### Finding a crystal with a given band gap among crystals of space group Cm

We have 11 crystals of space group Cm. We want one with a band gap of 1.43 eV, give or take 0.10 eV. Each candidate is calculated separately with PBE in SIESTA 5.4.2. The table below lists the mean nearest-neighbour distance for each candidate. These values come from earlier calculations.

| candidate | mean nearest-neighbour distance (Å) |
|---|---|
| Zr4Se3S5 | 2.61 |
| BaCaBi2Sb2 | 3.25 |
| Al3InO6 | 1.90 |
| Ga8AsP7 | 2.40 |
| Si3Sn2 | 2.51 |
| ScAlInN3 | 1.99 |
| Mo3Si5Ge | 2.62 |
| AlGa5In2N8 | 1.98 |
| Si3Ge8Sn2Pb | 2.52 |
| Si7C5 | 1.80 |
| ZrHfSnPb3O9 | 2.15 |

Earlier results for crystals of space group Cm show a trend. Those with a larger mean nearest-neighbour distance mostly have a smaller band gap. We use this to guide the choice.

We calculate Si3Ge8Sn2Pb first and get 0.00 eV. The result is too low, so the next mean nearest-neighbour distance should be smaller. ScAlInN3 has 1.99 Å. It gives 1.78 eV. Use the last two results for a linear estimate. It gives a mean nearest-neighbour distance near 2.09 Å. The best match left is ZrHfSnPb3O9, at 2.15 Å, which gives 2.82 eV. The rule of thumb fails for ZrHfSnPb3O9. Its result is further from the target. The mean nearest-neighbour distance is only part of the picture. As the value was above the target, Si3Sn2 was calculated next, having a larger mean nearest-neighbour distance, 2.51 Å. It gave 0.00 eV. Fit a line through the two latest results. It suggests a mean nearest-neighbour distance of roughly 2.33 Å. Among the rest, Ga8AsP7 is closest with 2.40 Å. That gives 1.37 eV. This is close enough to 1.43 eV. So this crystal is the one we wanted.